This page records a search among 12 crystals that contain phosphorus for a minimum direct gap of 2.02 eV (tolerance 0.06 eV). Calculations were done one by one with PBEsol in GPAW 26.7.0. The crystal structures were relaxed with rev-vdW-DF2 before these calculations.

Known mean atomic mass of the candidates:

| candidate | structure | mean atomic mass (u) |
|---|---|---|
| AlB2P3 | Cmcm | 24 |
| B6PN5 | P-62m | 14 |
| In2PCl | P-6m2 | 74 |
| Al2B2PN3 | Pmm2 | 19 |
| Al2PCl | P3m1 | 30 |
| SrPbPI | R3m | 113 |
| In2PBr | P-6m2 | 85 |
| In2PI | P-6m2 | 97 |
| TiNiP2S6 | C2 | 36 |
| B8PN7 | Fmm2 | 13 |
| Al2PN | P-6m2 | 25 |
| B6PN5 | R32 | 14 |

For crystals that contain phosphorus, earlier results point to a pattern: a higher mean atomic mass usually comes with a smaller minimum direct gap. That is what I went by here.

I started with AlB2P3, which gives 0.73 eV.

Below the target, so I went to a lower mean atomic mass. B8PN7 (13 u) gives 2.22 eV.

Too high. I moved to Al2B2PN3, whose mean atomic mass is higher at 19 u, and got 1.98 eV.

This is the crystal I was looking for, so the search ends here.